Which of 12 crystals of three elements has a volume per atom of 11.544 Å³, within 0.600 Å³? I calculate the volume per atom with r2SCAN in the unnamed code, one candidate at a time.

For every candidate I already know the mean atomic mass, as the following table shows.

```
candidate,structure,mean atomic mass (u)
SrZn2Cu3,P6/mmm,68.17
ZnPd3O4,Pm-3n,56.08
Si3GeO8,P3,23.74
GaAg6Sn,P-6m2,104.46
NaNbO3,R3c,32.78
CdPbO3,R-3,73.52
CuAgI2,P3m1,106.30
SnSeO,P2_13,71.23
La2AlSi,Amm2,83.22
MgGeS3,R-3,38.62
NbMoSi4,P4/mmm,50.20
NbMoN2,Imm2,54.22
```

Earlier results on crystals of three elements link a higher mean atomic mass to a larger volume per atom in most cases, and I rely on that when picking candidates.

The first candidate is SrZn2Cu3. Its volume per atom comes out as 16.643 Å³. To bring the value down, I go to a crystal with a lower mean atomic mass: NbMoN2 (54.22 u). It gives 10.453 Å³. A straight line through the last two results puts the target at a mean atomic mass of about 56.68 u. Of the crystals left, ZnPd3O4 comes nearest, with 56.08 u, and it gives 11.501 Å³. This crystal meets the requirement, so no further candidates need to be checked.